Using VASP 6.6.1 with PBE, several runs were made to find the thickness of a film with (11-20) faces at which Cd4SeS3 (P3m1) has a band gap of 2.3 eV, allowing a difference of 0.1 eV. It should be kept in mind that runs are possible only at 4.2, 6.4, 8.5 and 10.6 Å.

The first run, at 10.6 Å, gives 1.6 eV. Since the first result was too low and it came from the setting at the very end of the range, the search had to move in the only direction left. This led to 8.5 Å, which gave 1.8 eV.

The result is closer but still short of the target, so the next run is at 6.4 Å, further in the same direction. It gives 1.9 eV. The direction was right, but the step was not large enough, so 4.2 Å is tried next and gives 2.3 eV. With this value inside the tolerance, the search is finished.